**Data on Si3Ge5Sn2 (Imm2): in-plane stress versus biaxial strain in the (001) plane**

Calculations with PET-OMAD-S in UPET were used to determine at which biaxial strain in the (001) plane the in-plane stress of Si3Ge5Sn2 (Imm2) comes to −0.8 GPa, within 0.2 GPa. Runs are available at -2, -1, +1 and +2 % and at no other settings, which means the setting in question can only be one of these.

The first run, at +2 %, gives 1.8 GPa.

It is known that more stretching needs more tensile stress. With the current value too high, this pointed the search toward −1 %, and the run there gave −0.9 GPa.

That is close enough to −0.8 GPa to fall within the tolerance, and no further runs were needed.

Between the runs, a value of exactly −0.8 GPa would correspond to about −0.89 %.